Task: find the biaxial strain in the (001) plane that gives Na4AgCl5 (Immm) a volume per atom of 20.829 Å³, within 0.050 Å³. The answer comes from PBEsol calculations done in VASP 6.6.1. A run can be set up at -4.5, -3, -1.5 and 0 %, but not at any other setting.

The first run, at 0 %, gives 21.490 Å³.

So far the result is too high. It is known that stretching a crystal usually gives it more volume. This points to -1.5 % as the next setting, which gives 21.138 Å³.

A linear estimate from the last two runs points to about -2.8 %. The closest setting on offer is -3 %. It gives 20.806 Å³.

This is within the tolerance. The search is complete.